### Target minimum direct gap for AlIn3O6 (R3): search over biaxial strain in the (10-10) plane

For AlIn3O6 (R3), the biaxial strain in the (10-10) plane giving a minimum direct gap of 3.17 eV within 0.01 eV is located by calculations with HSE06@PBE in GPAW 26.7.0. The geometries used here had been relaxed with PBE. Calculations are available only at the following settings: -3, -2, -1 and 0 %.

The first run, at -3 %, gives 3.31 eV. The first run used the extreme setting at one end of the available range, and its value was already too high. Only settings on one side of it could therefore bring the value down, and the next run used -2 %, which gave 3.27 eV. The linear estimate from the last two runs is about +0.5 %. The run is made at 0 %, the nearest available setting, and gives 3.15 eV. The runs at -2 % and 0 % enclose the target, so the next run is placed at -1 %, yielding 3.21 eV. The target of 3.17 eV falls between the results for -1 % and 0 %, which are neighbouring settings. Both results miss it by more than the tolerance. The nearest is 0 %, which gives 3.15 eV. On a straight line between the two, the target corresponds to roughly -0.3 %.